**Finding the pressure that gives LaGa2BiO6 (P4/mmm) a chosen mean nearest-neighbour distance**

Calculations with PET-OMat-S in UPET seek the pressure at which the mean nearest-neighbour distance of LaGa2BiO6 (P4/mmm) equals 2.080 Å, within 0.002 Å. The possible settings are 0, 3, 6, 9 and 12 GPa. Values between them were not calculated.

A first calculation at 6 GPa yields 2.091 Å. The last result was too high. In general, pressure usually brings the atoms closer together. This led to 9 GPa as the next setting, with a result of 2.081 Å. This is close enough to the target. The search took two runs in all.